Using LAMMPS with rigid-ion Morse, the search determines the pressure at which the mean nearest-neighbour distance of AlFeO3 (R32) equals 1.8543 Å, within a tolerance of 0.0007 Å. Calculations are limited to a fixed set of settings, namely 0, 2, 4 and 6 GPa.

The search begins at 2 GPa, where the calculation gives 1.8593 Å.

The latest result is too high. The next setting is taken from the side indicated by the fact that pressure usually brings the atoms closer together, so the search proceeds to 4 GPa, where the value is 1.8547 Å. With this, the target of 1.8543 Å is met within the tolerance, and no further runs are needed.